Target for SnO (P4/nmm): a mean nearest-neighbour distance of 2.220 Å, within 0.002 Å. I vary the biaxial strain in the (001) plane and calculate each setting with PBE+D3(BJ) in VASP. Runs are possible at -3.6, -2.4, -1.2 and 0 % only, so I have to work with those points.

First run at 0 %: 2.243 Å. The last result is too high, and stretching a crystal usually moves its atoms apart. I therefore chose -1.2 % as the next setting. Result: 2.232 Å. A straight line through the last two runs reaches the target at about -2.5 %. The nearest available setting is -2.4 %, which gives 2.221 Å. That is inside the tolerance, and I need no further runs.

I list the runs above again in the table, in the order in which they were made.

\begin{tabular}{lr}
\hline
strain (\%) & mean nearest-neighbour distance (Å) \\
\hline
0 & 2.243 \\
-1.2 & 2.232 \\
-2.4 & 2.221 \\
\hline
\end{tabular}